Selecting a crystal with a set density from crystals of space group R3m that contain chlorine

Task: find which of 9 crystals of space group R3m that contain chlorine has a density of 4.9 g/cm³, within 0.2 g/cm³. The density is calculated for one candidate at a time with r2SCAN in the unnamed code. Candidates and their known mean atomic mass:

| candidate | mean atomic mass (u) |
|---|---|
| Cd2AsCl | 83.80 |
| KClO3 | 24.51 |
| Au2PCl | 115.09 |
| Au2BiCl | 159.59 |
| Cs2WBr3Cl3 | 88.41 |
| Cd2SbCl | 95.51 |
| Cd2PCl | 72.81 |
| RbClO3 | 33.78 |
| Cd2BiCl | 117.31 |

In earlier results on crystals of space group R3m that contain chlorine, mean atomic masses and densities mostly rise together, a higher mean atomic mass going with a higher density. The search relies on this.

First, Au2PCl is calculated. Its density is 8.5 g/cm³. Next, with a lower mean atomic mass: RbClO3 (33.78 u), giving 3.2 g/cm³. The linear estimate from the last two results is a mean atomic mass of about 59.86 u. The closest candidate left is Cd2PCl, at 72.81 u, which gives 4.3 g/cm³. Linear estimate: mean atomic mass of about 94.10 u. Nearest remaining candidate: Cd2SbCl (95.51 u), giving 4.8 g/cm³. This crystal is the one sought, and the search ends.